Our question is at what biaxial strain in the (110) plane the mean nearest-neighbour distance of Si3Sn (P-4m2) reaches 2.470 Å, allowing a tolerance of 0.002 Å. To answer it, we run calculations with PBE in VASP. Only -1, 0, +1 and +2 % are available as settings for the runs, and any answer must be chosen from among them.

At 0 %, the starting point of the search, the result is 2.454 Å. Since the result so far is too low and since stretching a crystal usually moves its atoms apart, the sensible next step is +2 %. Running it gives 2.474 Å. Because the target is somewhere between the values at 0 % and +2 %, the next step is +1 %, which yields 2.464 Å. No setting hits the target 2.470 Å within the tolerance. It lies between the results for +1 % and +2 %, two neighbouring settings, and +2 % is the nearer of them, with 2.474 Å. A straight line between those two results would meet the target at about +1.6 %.